Selecting one of the crystals that contain titanium by its density of states near the Fermi level

The search looks among 12 crystals that contain titanium for one with a density of states near the Fermi level of 0.12 states/eV per atom, within 0.03 states/eV per atom. Each candidate is calculated in turn with PBEsol in VASP 6.6.1. The following table shows the mean nearest-neighbour distance for each candidate, taken from earlier calculations.

| candidate | structure | mean nearest-neighbour distance (Å) |
|---|---|---|
| Sr2TiCrTe6 | P-3m1 | 2.864 |
| HfTi3C3N | R3m | 2.161 |
| TiC | P6_3mc | 2.023 |
| Ti2MnCrO6 | R3 | 1.942 |
| TiZn2Ni | Heusler | 2.564 |
| TiPt | P2_1/m | 2.676 |
| ZrTi2NbSi4 | Pm | 2.503 |
| Ti2NbO6 | C222 | 1.836 |
| HfTiC2 | R-3m | 2.211 |
| TiW2Si3 | Cm | 2.531 |
| TiGe2 | Fddd | 2.615 |
| TiAlAu | P6_3/mmc | 2.643 |

For crystals that contain titanium, earlier results link a larger mean nearest-neighbour distance with a higher density of states near the Fermi level in most cases. The choice of the next candidate followed this rule. First, TiW2Si3 is tried. It gives a density of states near the Fermi level of 0.38 states/eV per atom. The result is above the target. So the next candidate has a smaller mean nearest-neighbour distance: HfTiC2, at 2.211 Å. It gives 0.15 states/eV per atom. This crystal is therefore the one sought.